# The surface energy across films that contain rhenium and the search for a target value

Among 12 films that contain rhenium, we look for a surface energy of 3.38 J/m², allowing a tolerance of 0.10 J/m². The surface energy is computed with r2SCAN in VASP 6.6.1, one candidate at a time. The mean nearest-neighbour distance of each candidate is known from earlier calculations and is listed in the following table.

| candidate | crystal structure | film | mean nearest-neighbour distance (Å) |
|---|---|---|---|
| ReW2(001) | Fmmm | 13.3 Å | 2.67 |
| ReTe2(001) | Pa-3 | 6.5 Å | 2.69 |
| ReMoTe2S2(110) | Imm2 | 10.0 Å | 2.47 |
| ReTeS(001) | F-43m | 15.0 Å | 2.48 |
| RuRe3(100) | Imm2 | 8.2 Å | 2.57 |
| HfReSi(10-10) | P-62m | 6.0 Å | 2.55 |
| MgReN2(11-20) | P6_3/mmc | 7.2 Å | 2.04 |
| NaReO4(001) | I4_1/a | 8.7 Å | 1.86 |
| CsReO4(001) | I4_1/amd | 11.0 Å | 1.96 |
| ReW3(010) | Immm | 6.6 Å | 2.67 |
| AgReO4(001) | I4_1/a | 5.7 Å | 1.86 |
| AlRe2B2(110) | Cmmm | 11.7 Å | 2.09 |

The choice of the next candidate follows a tendency seen in earlier results for films that contain rhenium, where a larger mean nearest-neighbour distance mostly goes with a higher surface energy.

Starting with HfReSi(10-10), we obtain a surface energy of 2.98 J/m².

With the result below the target, we continue with ReW2(001), whose mean nearest-neighbour distance is larger at 2.67 Å. It gives 3.58 J/m².

The value exceeds the target, so we turn to a smaller mean nearest-neighbour distance and calculate RuRe3(100) (2.57 Å), which yields 3.45 J/m².

This crystal matches the target of 3.38 J/m² within the tolerance and is the one that was looked for.